Using PBE in GPAW, I calculate the surface energy of 15 films with (11-20) faces one at a time until one gives 1.051 J/m² within 0.030 J/m². I list below the mean nearest-neighbour distance of each candidate, as known from earlier calculations.

```
candidate	crystal structure	film	mean nearest-neighbour distance (Å)
AlAgO2(11-20)	R-3m	5.8 Å	1.89
Na3ICl2(11-20)	P-3m1	8.5 Å	2.79
Ge2SnPb(11-20)	R3m	6.7 Å	2.75
GaBAs2(11-20)	R3m	14.9 Å	2.18
SnPbTe3(11-20)	R3m	4.3 Å	2.92
TaS(11-20)	WC type	4.9 Å	2.50
Fe2TeSe(11-20)	P-6m2	8.0 Å	2.53
LaTiTaO6(11-20)	P312	5.3 Å	1.91
BeGeAsP(11-20)	R3m	9.5 Å	2.24
Al2GaP3(11-20)	P3m1	5.8 Å	2.36
In2CS(11-20)	R3m	5.8 Å	2.26
Ge3C(11-20)	P6_3mc	5.5 Å	2.11
ZnAl(11-20)	R-3m	8.6 Å	2.69
GeSnSe2(11-20)	R3m	8.2 Å	2.65
TaNbSi(11-20)	P3m1	8.4 Å	2.51
```

I chose candidates with this in mind: among films with (11-20) faces, earlier results show that the surface energy is mostly lower where the mean nearest-neighbour distance is larger. GaBAs2(11-20) comes first, and its surface energy is 0.342 J/m². That is too low, so I take a crystal with a smaller mean nearest-neighbour distance next: AlAgO2(11-20), with 1.89 Å. It gives 1.032 J/m². With this result, the search is complete. This is the crystal I was after.